### Finding a target electron affinity among films that contain phosphorus

We search 11 films that contain phosphorus for one whose electron affinity equals 4.26 eV within 0.05 eV. Each candidate in turn gets a calculation with PBE in SIESTA.

Earlier calculations provide the following values of the band gap for the candidates.

```
candidate         crystal structure                     film  band gap (eV)
GaAlP2(11-20)                  P3m1                    3.9 Å           2.11
AlP(110)                zinc blende                   15.6 Å           1.21
SrCd2P2(0001)                     –  15 Å, Cd at the surface           0.79
Ga3AsP2(010)                   Imm2                   17.8 Å           1.00
AlGaInP3(11-20)                P3m1                    6.0 Å           0.65
AlPO4(001)                     P2_1                    9.0 Å           3.77
Ga2PN(11-20)                    R3m                    3.6 Å           2.41
AlInAsP(11-20)                  R3m                    4.1 Å           2.02
GaInSbP(11-20)                 P3m1                    6.4 Å           0.35
Ga2In3As2P3(010)                 Cm                    6.2 Å           0.58
Ga2SbP(11-20)                  P3m1                    4.1 Å           1.58
```

To choose among the candidates, the search uses what earlier results show for films that contain phosphorus, namely that a larger band gap mostly comes with a smaller electron affinity.

The first candidate, GaInSbP(11-20), gives 4.41 eV.

Since the value is too high, we choose AlGaInP3(11-20), with a larger band gap of 0.65 eV. The calculation gives 4.74 eV.

AlGaInP3(11-20) does not follow the rule of thumb: its result lies further from the target, so more than the band gap matters. A larger band gap should bring the value down, so we try AlP(110) (1.21 eV) and find 4.28 eV.

This crystal is therefore the one the search looks for.